Screening crystals that contain nitrogen for lattice thermal conductivity at 300 K

Calculations with PET-OMAD-S+D3(BJ) in UPET 0.3.1 determine the lattice thermal conductivity at 300 K of 9 crystals that contain nitrogen, one at a time, until one comes to 6.33 W/(m K), within 0.30 W/(m K). The table lists the Debye temperature of each candidate from earlier calculations.

| candidate | structure | elastic Debye temperature (K) |
|---|---|---|
| Y2ScGaN4 | R3m | 556.9 |
| YSc2In2N5 | R3m | 593.0 |
| Sc2AlInN4 | C2/m | 730.1 |
| LuInN2 | I4_1/amd | 482.8 |
| Y3Sc2InN6 | P-3m1 | 626.3 |
| ScAl2GaN4 | R3m | 900.6 |
| Sc2Ga3InN6 | P-3m1 | 625.1 |
| Sc2Al3InN6 | P-3m1 | 839.4 |
| ScInN2 | I4_1/amd | 610.0 |

Among crystals that contain nitrogen, a higher Debye temperature has mostly gone with a higher lattice thermal conductivity at 300 K in earlier results. The search uses this to pick the next candidate. For Y3Sc2InN6, the first candidate, the lattice thermal conductivity at 300 K comes out as 10.54 W/(m K). With the value too high, the next candidate is LuInN2, with a lower Debye temperature (482.8 K). It yields 6.15 W/(m K). This is the crystal sought. The search took two runs.